Candidates: 11 crystals of space group P31m. Target band gap: 4.1 eV, within 0.2 eV. Method: LDA in CP2K 2026.2, one candidate at a time.

The table below gives the known mean atomic mass of each candidate.

| candidate | mean atomic mass (u) |
|---|---|
| ScAl5N6 | 22 |
| Zn5CdTe6 | 100 |
| In6As5N | 90 |
| SiGe5Sn3C9 | 48 |
| GeSn2Pb3P6 | 93 |
| Al3Ga2InP6 | 43 |
| Al5GaN6 | 24 |
| Al2GaB3N6 | 20 |
| Cu6I3Br2F | 78 |
| Si2GeSn | 62 |
| Al6As2PN3 | 32 |

Earlier results cover crystals of space group P31m. In these, the band gap is mostly smaller where the mean atomic mass is higher. The search uses this as a guide.

1. The opening candidate, SiGe5Sn3C9, yields 1.3 eV.
2. The value lies below the target. A candidate with a lower mean atomic mass is needed. Al2GaB3N6, at 20 u, gives 4.0 eV.

This is the crystal sought. The search ends after two runs.